# Which of the films with (001) faces that contain nitrogen has the surface energy we need

We are looking among 8 films with (001) faces that contain nitrogen for one with a surface energy of 1.198 J/m², to within 0.070 J/m². Each candidate is calculated separately with LDA in CP2K 2026.2. For each candidate, the mean nearest-neighbour distance is known from earlier calculations and is given in the following table.

| candidate | crystal structure | film | mean nearest-neighbour distance (Å) |
|---|---|---|---|
| ScInN2(001) | I4_1/amd | 9.1 Å | 2.19 |
| InN(001) | rock salt | 4.7 Å | 2.28 |
| TiN(001) | rock salt | 10.6 Å | 2.04 |
| AlGaInN3(001) | P2_1 | 9.8 Å | 1.89 |
| ZrN(001) | rock salt | 9.1 Å | 2.19 |
| Ti2N(001) | rutile | 6.0 Å | 1.95 |
| AlN(001) | rock salt | 8.1 Å | 1.99 |
| Sc2InN3(001) | Immm | 9.6 Å | 2.12 |

Earlier results for films with (001) faces that contain nitrogen show that those with a larger mean nearest-neighbour distance mostly have a lower surface energy. We use this to guide the choice among the candidates. We start with AlGaInN3(001), which gives 2.191 J/m². Above target, so we go to TiN(001), whose mean nearest-neighbour distance is larger at 2.04 Å. Result: 1.760 J/m². From the two latest results, a straight line gives a mean nearest-neighbour distance of roughly 2.24 Å. Among those left, InN(001) is nearest with 2.28 Å, and its result is 1.024 J/m². Too low. The next candidate is ScInN2(001), with a smaller mean nearest-neighbour distance of 2.19 Å, and it gives 1.233 J/m². That meets the target of 1.198 J/m² within the tolerance, and the search stops here.